Strain along [100] under uniaxial stress as a means of setting the uniaxial stress of Y4AlPd4Bi (P4/m)

For Y4AlPd4Bi (P4/m), the question is which strain along [100] under uniaxial stress brings the uniaxial stress to -2.05 GPa, within 0.30 GPa. This is answered by calculations with PW91 in SIESTA 5.4.2. Runs are limited to -3, -1.5, +1.5 and +3 %, and no intermediate settings are available.

We begin at -3 %, which gives -2.58 GPa.

So far the value is too low. It is known that more stretching needs more tensile stress. The search therefore moves to -1.5 %, which gives -1.30 GPa. The target of -2.05 GPa falls between the results obtained for -3 % and -1.5 %, two adjacent settings, and both miss it by more than the tolerance. The search therefore ends with -3 % as the closest setting, at -2.58 GPa. A straight line through the two results reaches the target near -2.4 %.